For BPO4 (I-4), we look for the strain along [110] under uniaxial stress that brings the volume per atom to 10.982 Å³, allowing a tolerance of 0.007 Å³. Each run is a calculation with MACE-MPA-0 in MACE 0.3.16. The calculations are limited to a fixed set of settings, namely -1.5, -1, -0.5 and 0 %, and no values in between are available.

At 0 %, the starting point, the result is 11.070 Å³. The value so far is too high. Since stretching a crystal usually gives it more volume, the next setting should lie on the side this indicates, and so we take -0.5 %, which gives 11.025 Å³. From a linear estimate based on the last two runs, the target should lie near -0.98 %. The run at -1 %, as close as the settings allow, gives 10.980 Å³. The result is close enough to the target of 10.982 Å³, and no further runs are needed.

Set out in sequence, the runs just described are as follows.

```
strain (%)  volume per atom (Å³)
0                         11.070
-0.5                      11.025
-1                        10.980
```